**The share of Sn replaced by Ti at which AuSn (NiAs type) reaches a chosen density of states near the Fermi level**

The aim of this search is to find the share of Sn replaced by Ti at which the density of states near the Fermi level of AuSn (NiAs type) reaches 0.61 states/eV per atom, within 0.01 states/eV per atom. The question is answered with PBEsol calculations in GPAW. The crystal structures were not relaxed with the method used for the properties but, in a preceding step, with r2SCAN. It should be kept in mind that the runs are restricted to the settings 0, 6.25, 12.5 and 25 %.

The initial run is made at 6.25 % and gives 0.46 states/eV per atom.

With the value below the target and only one run available, it is not clear in which direction to proceed, so the setting is tried at 25 % as well. This gives 0.61 states/eV per atom. This is within the tolerance, and the search ends here after two runs.